## Finding the strain along [1-100] under uniaxial stress at which B (R-3m) reaches a chosen minimum direct gap

The question here is at which strain along [1-100] under uniaxial stress the minimum direct gap of B (R-3m) reaches 1.868 eV, within 0.020 eV. Calculations with LDA in CP2K answer it. Before these calculations, the structures were relaxed with PBEsol, which is a different method from the one used for the values here. Since the calculations can only be done at -3, -1.5, 0, +1.5 and +3 %, the question really comes down to which of these settings gets closest.

The first run, at +3 %, gives 2.010 eV. Starting at an extreme setting has a useful consequence here: the value was too high, so every remaining candidate lies on the same side. The next run used 0 % and returned 1.747 eV. Drawing a straight line through the last two results puts the target at roughly +1.4 %. The closest setting I could use is +1.5 %, and it gives 1.868 eV. That is within the tolerance, so the search stops here.